Value of biaxial strain in the (010) plane giving a required volume per atom for TiO2 (Pbca)

At which biaxial strain in the (010) plane does the volume per atom of TiO2 (Pbca) reach 10.797 Å³, within 0.020 Å³? Calculations with MACE-MPA-0+D3(BJ) in MACE answer this. Calculations can be run at -1.6, -0.8, 0, +0.8 and +1.6 % only.

Starting at +0.8 % gives 10.941 Å³. The current value is too high. It is known that stretching a crystal usually gives it more volume. The next setting is therefore 0 %, giving 10.865 Å³. The last two runs, joined by a straight line, put the target at about −0.72 %. The run at −0.8 %, nearest available, gives 10.786 Å³. That is close enough to the target, so the search stops here.